At which biaxial strain in the (001) plane does the volume per atom of SiO2 (P1) come to 16.34 Å³, within 0.04 Å³? This is determined by calculations with Vashishta in LAMMPS. Calculations are restricted to the settings -3.6, -2.4, -1.2 and 0 %.

Starting at 0 %, the result is 16.90 Å³. Status: the value is too high. It is known that stretching a crystal usually gives it more volume. Setting -1.2 % lies on the side this indicates, and its result is 16.61 Å³. Fitting a straight line to the last two results puts the target near -2.3 %. A run at -2.4 %, the nearest available setting, yields 16.32 Å³. This is within tolerance of the target, and the search ends.